Task: find the biaxial strain in the (100) plane at which ZrHf3Se2S6 (Cm) has a mean nearest-neighbour distance of 2.5632 Å (tolerance 0.0020 Å). Calculations are run with PBE+D3(BJ) in VASP. The available settings are limited to -2.4, -1.2, 0, +1.2 and +2.4 %.

At 0 %, 2.5591 Å is obtained. The value so far is too low. Since stretching a crystal usually moves its atoms apart, the next setting was taken on the side this indicates: +2.4 %, which gave 2.5765 Å. The results at 0 % and +2.4 % bracket the target. +1.2 %, between them, gives 2.5675 Å. No setting meets the tolerance. The target of 2.5632 Å lies between the results for 0 % and +1.2 %, which are neighbouring settings, but neither result is close enough. The closest is 0 %, with 2.5591 Å. A straight line between the two results reaches the target at about +0.6 %.